This entry records the search for a crystal, among 13 crystals of space group R3m, with an effective hole mass of 1.55 mₑ, within 0.06 mₑ. The effective hole mass is calculated with PBE in GPAW, one candidate at a time. Earlier calculations provide the band gap for every candidate, as given in the following table.

```json
[
  {"candidate": "ScAlSb2", "band gap (eV)": 0.9},
  {"candidate": "BaZrHfSnO6", "band gap (eV)": 3.0},
  {"candidate": "Li2ZnCdP2", "band gap (eV)": 0.9},
  {"candidate": "Cs2Ga2Cl3F3", "band gap (eV)": 3.1},
  {"candidate": "CdPbSe2", "band gap (eV)": 1.1},
  {"candidate": "Nb2MnCoSb2", "band gap (eV)": 0.3},
  {"candidate": "Al3GaSbAs3", "band gap (eV)": 0.6},
  {"candidate": "Tl3AsSe3", "band gap (eV)": 0.9},
  {"candidate": "Na2Li2TeSe", "band gap (eV)": 2.1},
  {"candidate": "Cu3AgSO", "band gap (eV)": 1.1},
  {"candidate": "FeAsO3", "band gap (eV)": 0.9},
  {"candidate": "LiInS2", "band gap (eV)": 0.7},
  {"candidate": "Mg2HfTiO6", "band gap (eV)": 2.1}
]
```

For crystals of space group R3m, previous results show a tendency for the effective hole mass to be larger where the band gap is larger. This is used to guide the search. The first candidate is Nb2MnCoSb2, whose effective hole mass comes out as 0.61 mₑ. With the value too low, CdPbSe2 is chosen next for its larger band gap of 1.1 eV. The calculation returns 0.62 mₑ. This lies below the target. With its larger band gap of 2.1 eV, Na2Li2TeSe is calculated next and gives 0.63 mₑ. Too low. The search turns to BaZrHfSnO6, whose band gap of 3.0 eV is larger, and finds 1.25 mₑ. This lies below the target. With its larger band gap of 3.1 eV, Cs2Ga2Cl3F3 is calculated next and gives 1.66 mₑ. After five runs, the search is closed without a result. The rule used to select candidates, taken together with the values already computed, places the required band gap between 3.0 eV and 3.1 eV. No untried candidate lies in this range. Of the crystals examined, Cs2Ga2Cl3F3 came nearest, with 1.66 mₑ.